At which biaxial strain in the (001) plane does the mean nearest-neighbour distance of RuO2 (rutile) reach 1.919 Å, within 0.002 Å? We answer this with optB88-vdW calculations in CP2K. Our calculations admit no settings other than -3, -2, -1 and 0 %.

We start the search at -2 %, which gives 1.930 Å. So far the value is too high. Given that stretching a crystal usually moves its atoms apart, the search turns to -3 %, where the calculation yields 1.918 Å. This meets the target 1.919 Å within the tolerance and ends the search after two runs.